Identifying a crystal with the target longitudinal speed of sound among crystals of space group Cmm2

Among 8 crystals of space group Cmm2, we look for one with a longitudinal speed of sound of 5.459 km/s within 0.040 km/s, calculating candidates one at a time with EAM in LAMMPS. Previously calculated mean nearest-neighbour distances of the candidates are given in the table below.

```
candidate	mean nearest-neighbour distance (Å)
TiTaW2	2.7484
Ta5W3	2.7769
W3Mo5	2.7340
Ta2W3Mo	2.7458
Ni3Pd5	2.6210
TaAgW2	2.7457
Co7Cu	2.5010
TaW2Mo	2.7420
```

Among crystals of space group Cmm2, a larger mean nearest-neighbour distance has mostly gone with a lower longitudinal speed of sound in earlier results. The choice is guided by this.

We start with TaAgW2, whose longitudinal speed of sound comes out as 4.306 km/s. Since the result is too low, we turn to a smaller mean nearest-neighbour distance and take Co7Cu (2.5010 Å). It gives 5.520 km/s. This is too high, so a crystal with a larger mean nearest-neighbour distance follows: Ni3Pd5 (2.6210 Å), which gives 4.649 km/s. After three runs, the search (target: 5.459 km/s) ended without a match. The results and the guiding rule point to a mean nearest-neighbour distance between 2.5010 Å and 2.6210 Å, yet no remaining candidate lies in that interval. The closest result was 5.520 km/s, for Co7Cu.